The question for InCu7O4 (C2/m) is which biaxial strain in the (001) plane gives a band gap of 0.648 eV within 0.003 eV. Runs with PBE in VASP 6.6.1 settle it. Calculations can be done at 0, +1.2, +2.4 and +3.6 % only, which sets the resolution of the answer.

A first run at +3.6 % yields 0.654 eV. Run one was made at the edge of the available settings. Its value was too high, which leaves settings on one side only. Setting +1.2 % comes next and gives 0.580 eV. The target lies between the results at +1.2 % and +3.6 %, so we run at +2.4 %, which lies between them. It gives 0.647 eV. With this, the target is met and the search is complete. The runs suggest that exactly 0.648 eV corresponds to about +2.57 %.